### Screening crystals of space group R3 that contain oxygen for a desired density

Among 12 crystals of space group R3 that contain oxygen, a crystal is sought whose density is 8.57 g/cm³, within 0.10 g/cm³. Each candidate is calculated in turn with MACE-MPA-0, using MACE.

Known values of the mean atomic mass for the candidates are as follows.

\begin{tabular}{lr}
\hline
candidate & mean atomic mass (u) \\
\hline
CaSc2SnO6 & 34.5 \\
TiAl2BiO6 & 40.7 \\
AlGa3In4O12 & 44.4 \\
Al3GaO6 & 24.7 \\
Li4TaNb3O12 & 34.0 \\
MgZr2ZnO6 & 36.8 \\
MgCdSiGeO6 & 33.3 \\
ScAlGaInO6 & 35.2 \\
BaCo2AsPO8 & 37.6 \\
Lu4AlGa3O12 & 56.4 \\
TiCoNiSnO6 & 38.0 \\
Lu2MgHfO6 & 64.9 \\
\hline
\end{tabular}

For crystals of space group R3 that contain oxygen, previous results indicate that the density is mostly higher where the mean atomic mass is higher. Candidates are chosen accordingly.

1. For the first candidate, TiAl2BiO6, the density is found to be 6.30 g/cm³.
2. Since the result is too low, Lu2MgHfO6 is chosen next for its higher mean atomic mass of 64.9 u. The result is 8.53 g/cm³.

This lies within the tolerance of the target, and the crystal is the one looked for. The search ends after two runs.